GaAs (zinc blende): reaching a target mean nearest-neighbour distance by varying the share of As replaced by Sb

Target: a mean nearest-neighbour distance of 2.699 Å for GaAs (zinc blende), within 0.010 Å. The share of As replaced by Sb is varied. Runs use PET-OMat-S in UPET 0.3.1. Runs are available only at 0, 25, 50, 75 and 100 %.

The search starts at 0 %. The result is 2.492 Å. Since the first value was too low and came from an end setting, the search can only move one way. It moves to 50 %, which gives 2.566 Å. The last step moved toward the target but stopped short. A run further on, at 75 %, gives 2.596 Å. Still short of the target, in the right direction. The next run is at 100 %, giving 2.692 Å. That is close enough to 2.699 Å. Search done after four runs.